The question addressed here is which of 10 crystals that contain selenium has an effective hole mass of 0.245 mₑ, within 0.010 mₑ. The effective hole mass is calculated with LAK in VASP for one candidate at a time. The geometries were not relaxed anew here, but taken from an earlier relaxation with r2SCAN. The table below gives the band gap of the candidates, taken from earlier calculations.

```
candidate,structure,band gap (eV)
ZrHf3Se8,P1,1.19
Zn2Cd4Se5S,P3m1,1.52
SnPb2Se2S,I4mm,0.44
Cd6Te4SeS,Cm,0.96
Pb6Te5Se,P-3m1,1.17
Cd4TeSe2S,Cm,1.02
Y2Se3,Immm,1.92
Zn7SeS6,Imm2,2.87
MgZnSe2,Cm,3.04
Zn8Te7Se,Pmm2,1.79
```

Among crystals that contain selenium, a larger band gap has mostly gone together with a larger effective hole mass in earlier results, which provides a guide for the search.

The first crystal calculated is MgZnSe2, which gives 0.503 mₑ.

The result lies above the target, so the next candidate should have a smaller band gap. This is Zn2Cd4Se5S, whose band gap is 1.52 eV, and it yields 0.426 mₑ.

The result is too high, so a candidate with a smaller band gap is needed, and SnPb2Se2S, at 0.44 eV, gives 0.178 mₑ.

Drawing a straight line through the two most recent results places the target near a band gap of 0.73 eV, so Cd6Te4SeS, the closest of those left at 0.96 eV, is calculated next and yields 0.251 mₑ.

The search concludes with Cd6Te4SeS, which reaches 0.251 mₑ and so meets the target of 0.245 mₑ after four runs.